A target work function among films with (010) faces that contain nitrogen

Which of 13 films with (010) faces that contain nitrogen has a work function of 4.5 eV, within 0.1 eV? The work function is calculated for one candidate at a time with PBE in Quantum ESPRESSO 7.5.

The table below lists the mean nearest-neighbour distance of each candidate, as known from earlier calculations.

```
candidate       crystal structure    film  mean nearest-neighbour distance (Å)
Hf4CN(010)                   Cmmm   3.8 Å                               2.2213
B3PN2(010)                     Cm   4.0 Å                               1.4694
ZrHfTiN3(010)                Imm2   9.0 Å                               2.1468
ZrHf4C2N3(010)               Imm2   4.6 Å                               2.2082
Ta3CN2(010)                  Amm2  18.5 Å                               2.0751
ScInN2(010)                  C2/m   4.9 Å                               2.1919
ZrTiNb2N4(010)               C2/m   6.3 Å                               2.0599
Hf2TiCN2(010)                Imm2   6.8 Å                               2.1761
VBiN2F2(010)                 Cmmm  11.3 Å                               2.0000
Zr3CN2(010)                  Immm   6.9 Å                               2.2498
TiVWN3(010)                  Amm2   7.1 Å                               2.0477
Ta2NbCN2(010)                Amm2   9.2 Å                               2.0567
TaNbCN(010)                    Cm   6.0 Å                               2.1087
```

Among films with (010) faces that contain nitrogen, a larger mean nearest-neighbour distance has in earlier results mostly gone together with a smaller work function. The search draws on this tendency. The first candidate is VBiN2F2(010). Its work function comes out as 4.9 eV. The result exceeds the target. We therefore turn to Ta3CN2(010), whose mean nearest-neighbour distance of 2.0751 Å is larger. Its value is 4.4 eV. With this result the target is met within the tolerance. This crystal is the answer, and the search took two runs.